**Reaching a target in-plane stress in ScVC2 (R-3m) through the biaxial strain in the (10-10) plane**

To find the biaxial strain in the (10-10) plane at which ScVC2 (R-3m) has an in-plane stress of −6.079 GPa (within 1.000 GPa), I ran PBE calculations in Quantum ESPRESSO. The set of possible settings is fixed: -2.4, -1.2, +1.2 and +2.4 %.

At +1.2 %, the first calculation gives 5.354 GPa. So far the value is too high. The next setting follows from the fact that more stretching needs more tensile stress, which points to −2.4 %. Its result is −12.482 GPa. The straight line through the two most recent points crosses the target at about −1.1 %. Running at −1.2 %, the nearest option, gives −5.947 GPa. The value is acceptably close to −6.079 GPa, so no further runs are needed.